Target Fermi velocity of MnBi (NiAs type): determination of the biaxial strain in the (0001) plane

Calculations with LDA in FLEUR MaX-R8.1 determine the biaxial strain in the (0001) plane at which the Fermi velocity of MnBi (NiAs type) comes to 4.65 ×10⁵ m/s, within 0.01 ×10⁵ m/s. Structures had been relaxed with PBEsol before these calculations. Settings other than -1.2, 0, +1.2 and +2.4 % are not available.

First run: 0 %, with 4.52 ×10⁵ m/s. Since the result is too low and the direction is not yet known, a second run at -1.2 % follows, giving 4.34 ×10⁵ m/s.

A straight line through the last two runs reaches the target at about +0.9 %. The nearest available setting, +1.2 %, gives 4.62 ×10⁵ m/s. The last step fell short in the right direction, so +2.4 %, further on, comes next: 4.65 ×10⁵ m/s. This meets the target within the tolerance, and no further runs are needed.

The runs are given below in the sequence in which they were performed.

| strain (%) | mean Fermi velocity (×10⁵ m/s) |
|---|---|
| 0 | 4.52 |
| -1.2 | 4.34 |
| 1.2 | 4.62 |
| 2.4 | 4.65 |